To find where the maximum zone-centre phonon frequency without LO shift of ZnHgSeS (R3m) comes to 309.9 cm⁻¹, within 1.0 cm⁻¹, we vary the pressure and calculate each setting with optB88-vdW in SIESTA 5.4.2. We can compute the crystal only at 0, 1, 2 and 4 GPa.

Starting at 0 GPa, we get 285.4 cm⁻¹. No setting lies past the first one, and that first run gives a value that is too low. The search therefore turns to the remaining side and tries 1 GPa, which produces 289.9 cm⁻¹. We continue in the same direction to 2 GPa and obtain 296.2 cm⁻¹. A linear estimate places the target around 4.2 GPa. We take the nearest setting, 4 GPa, and obtain 310.5 cm⁻¹. The value falls inside the tolerance around the target, which ends the search after four runs.